To find the pressure at which Si (diamond) has an elastic constant C12 of 98 GPa (within 2 GPa), I ran a series of PET-OMAD-S calculations with UPET 0.3.1. The choice is restricted to 0, 2, 4, 6 and 8 GPa, since those are the only settings at which runs can be made.

At 4 GPa, the first result is 80 GPa. That is lower than wanted. To find out in which direction to move, a second run was done at 8 GPa, with the result 97 GPa. The result is within the tolerance, which ends the search after two runs.